This search looks for the share of Te replaced by Se that gives GeTe (single layer) an ionisation energy of 4.277 eV. The tolerance is 0.005 eV. Each run uses LDA in CP2K 2026.2. Settings are fixed in advance. They are 0, 37.5, 50, 75 and 100 %, and runs are possible at these only.

The first run is at 75 %. It gives 4.319 eV. That is too high. The direction is not yet known. A second run goes at 50 %. It gives 4.308 eV. The last step went the right way. It did not go far enough. The next run is at 0 %. It gives 4.262 eV. The results at 0 % and 50 % bracket the target. So 37.5 %, which lies between, is tried next. It gives 4.275 eV. This lies within the tolerance. The search took four runs. Interpolation between the runs puts exactly 4.277 eV at about 38.3 %.